Using MACE-MPA-0 in MACE, we will calculate the Debye temperature of 8 crystals that contain sulfur one by one until we find one at 208 K, allowing a deviation of 4 K. As a starting point, the known mean atomic mass of every candidate is listed in the table below.

| candidate | mean atomic mass (u) |
|---|---|
| MnIn2AgS4 (I-42m) | 65.09 |
| ScGaAg2S4 (I-42m) | 57.33 |
| MgHg3S2O2 (P3m1) | 90.27 |
| In4Te2SeS (Pm) | 103.19 |
| BaTiS3 (R3m) | 56.28 |
| ZnHg2Se2S (Cm) | 109.43 |
| Zr6FeTeS (P-6) | 84.76 |
| Ca2CdHgS4 (P3m1) | 65.17 |

What do earlier results for crystals that contain sulfur tell us? Mostly, a higher mean atomic mass goes together with a lower Debye temperature, and we will let this guide the choice.

We begin with BaTiS3. Its calculated Debye temperature is 252 K.

Because the result is too high, we choose Ca2CdHgS4, whose mean atomic mass of 65.17 u is higher. Its result is 154 K.

Using a straight line through the two latest results, the estimate is a mean atomic mass of about 60.27 u. Of the candidates left, ScGaAg2S4 (57.33 u) is closest, and its result is 209 K.

That value is close enough to the target of 208 K, and this crystal is the one the search was after. It took three runs.